# Screening crystals that contain lithium by formation energy

Which of 13 crystals that contain lithium has a formation energy of −0.46 eV/atom, within 0.10 eV/atom? To find out, I calculated the formation energy of the candidates one at a time with LAK in VASP 6.6.1. Earlier calculations provide the mean nearest-neighbour distance for all of the candidates, which I list here.

```
candidate      structure  mean nearest-neighbour distance (Å)
Li3SbS4            I-43m                                 2.53
LiZr2InNi           Cmmm                                 2.69
Li3In2              R-3m                                 2.86
LiNi           CsCl type                                 2.46
Li2AuSn            F-43m                                 2.85
Li2TaNbO6          Fm-3m                                 2.14
LiTaCu2Te4         P-42m                                 2.67
Li5PS4Cl2           Amm2                                 2.22
LiAlSe2              R3m                                 2.37
LiZnAs      half-Heusler                                 2.59
LiInO2              R-3m                                 2.22
Li4IBr3            Pm-3m                                 2.85
LiNbO3               R-3                                 1.96
```

To choose the next candidate, I relied on earlier results for crystals that contain lithium: those with a larger mean nearest-neighbour distance mostly show a higher formation energy.

For LiAlSe2, the first candidate, the result was −1.09 eV/atom. Since this falls short of the target, I turned to a crystal with a larger mean nearest-neighbour distance, namely LiZnAs (2.59 Å), and obtained −0.59 eV/atom. Joining the last two results by a straight line suggests a mean nearest-neighbour distance of about 2.65 Å. I took LiTaCu2Te4 (2.67 Å), the nearest of those left, and obtained −0.49 eV/atom. This is the crystal sought. The search took three runs in total.